Using FLEUR MaX-R8.1 with LDA (VWN), we go through 16 crystals of two elements, one at a time, to find a minimum direct gap of 1.922 eV within 0.070 eV. The geometries used here come from an earlier relaxation with r2SCAN+D3(BJ). Below, each candidate is listed with its mean atomic mass, which we already know.

| candidate | mean atomic mass (u) |
|---|---|
| PdO2 (CdI2 type) | 46.1 |
| Bi2S3 (R-3m) | 102.8 |
| HfS2 (CdI2 type) | 80.9 |
| MoS2 (R3m) | 53.4 |
| SiO2 (CdI2 type) | 20.0 |
| SiSe2 (CdI2 type) | 62.0 |
| InTe (P6_3/mmc) | 121.2 |
| RuS2 (Pa-3) | 55.1 |
| SnO (Pmn2_1) | 67.4 |
| WSe2 (P6_3mc) | 113.9 |
| GaS (R-3m) | 50.9 |
| Bi2Te3 (R-3m) | 160.2 |
| ZrS2 (R-3m) | 51.8 |
| BeCl2 (fluorite) | 26.6 |
| SiS2 (CdI2 type) | 30.7 |
| PtO2 (CdI2 type) | 75.7 |

In earlier results for crystals of two elements, mean atomic mass and minimum direct gap mostly move in opposite directions: a higher mean atomic mass tends to mean a smaller minimum direct gap.

The search begins with InTe, which gives 0.207 eV.

The value falls short, so we look for a lower mean atomic mass. PtO2 has 75.7 u and gives 1.878 eV.

That lies close enough to 1.922 eV, so this is the crystal the search was meant to find.